A series of r2SCAN+D3(BJ) calculations in VASP was undertaken to establish the biaxial strain in the (0001) plane at which the mean nearest-neighbour distance of GeSn2Se6 (P-31m) lies within 0.0020 Å of 2.6204 Å. Runs are possible at -1.2, 0, +1.2 and +2.4 % and at no other settings.

The initial run was made at 0 % and produced 2.6074 Å. Because stretching a crystal usually moves its atoms apart, a value that is too low indicates which side of the range to pursue. The run at +1.2 % was chosen on that basis and yields 2.6206 Å. This lies within the tolerance of the target, and the search is concluded after two runs.